The target is a band gap of 3.34 eV for CdS (zinc blende), with a tolerance of 0.02 eV. The setting to be varied is the thickness of a film with (110) faces. All runs use PBE0@PBE in GPAW 26.7.0. A prior relaxation with PBE provided the crystal structures. Runs are possible at 6.3, 10.5, 14.6 and 18.8 Å, and at no other setting.

The first setting is 18.8 Å. It gives 2.86 eV. The value from the first run is too low. That run used the outermost setting, so nothing lies further in that direction. We therefore turn to 10.5 Å, and obtain 3.10 eV.

The step was in the right direction but too small. The next setting is 6.3 Å. There the value is 3.33 eV. The target of 3.34 eV is thus met. The search required three runs.